For Li4TiCO6 (C2), the biaxial strain in the (001) plane is sought at which its minimum direct gap comes to 4.90 eV, within 0.01 eV, by means of r2SCAN calculations performed with the unnamed code. Calculations are available only at -3, -2, -1 and 0 %, so the answer can be given only in terms of these settings.

The first run, at 0 %, gives 4.69 eV. The opening run used a setting at the limit of the range, and its value turned out to be too low. This left only one side of the range open, so the search moved on to −1 %, where the value was 4.78 eV. The last two runs, joined by a straight line, suggest that the target lies at about −2.3 %. The next run therefore uses −2 %, the nearest setting available, and gives 4.87 eV. The last step went in the right direction but not far enough, so the next run is made further on, at −3 %, giving 4.90 eV. This falls within the tolerance around the target of 4.90 eV, so the search closes after four runs.